The mean nearest-neighbour distance of LiMg2Mn3O8 (R3m) should come to 1.8759 Å, give or take 0.0020 Å. We vary the pressure and compute the mean nearest-neighbour distance with PBEsol in VASP. The search is limited to 0, 5, 10 and 15 GPa. Runs at other settings are not possible.

A first calculation at 0 GPa returns 1.9198 Å. Because pressure usually brings the atoms closer together, a result that is too high calls for a move toward 10 GPa. That run gives 1.8903 Å.

A linear estimate from the last two runs points to about 14.9 GPa. We run the nearest setting, 15 GPa, and get 1.8752 Å. The value is close enough. The search ends after three runs.